The task in this entry is to find, among 9 crystals of space group R-3c, one whose band gap is 5.0 eV within 0.2 eV. Each candidate is calculated separately with PBEsol in GPAW 26.7.0. Before these calculations I relaxed the crystal structures with a different method, PBE. For every candidate I already have the mean atomic mass, as the following table shows.

```
candidate  mean atomic mass (u)
Tl2O3                      91.4
VAl5                       31.0
AlInSe3                    75.7
LuBO3                      46.8
GaF3                       31.7
AlF3                       21.0
InF3                       43.0
MgCO3                      16.9
LiNbO3                     29.6
```

The choice is guided by a trend seen earlier for crystals of space group R-3c. Where the mean atomic mass is higher, the band gap is mostly smaller.

1. Beginning with VAl5, I get 0.0 eV.
2. That is too low, so I turn to a crystal with a lower mean atomic mass: MgCO3, whose mean atomic mass is 16.9 u. It gives 4.9 eV.

With this result the crystal matches the target, and I stop.